**Finding the pressure that gives CoNiRuSi6 (P3m1) a target volume per atom**

At which pressure does the volume per atom of CoNiRuSi6 (P3m1) come to 13.353 Å³, within 0.020 Å³? Calculations with PBEsol in GPAW answer the question. Runs exist only at the following settings: 0, 1.5, 3 and 4.5 GPa.

The search begins at 3 GPa, which gives 13.245 Å³. The current value is too low, and pressure lowers the volume per atom. The search therefore continues with 0 GPa, where it finds 13.464 Å³. Drawing a straight line through the last two results, we expect the target at about 1.5 GPa. The run at 1.5 GPa, the nearest option, yields 13.350 Å³. With this result inside the tolerance, the search is complete.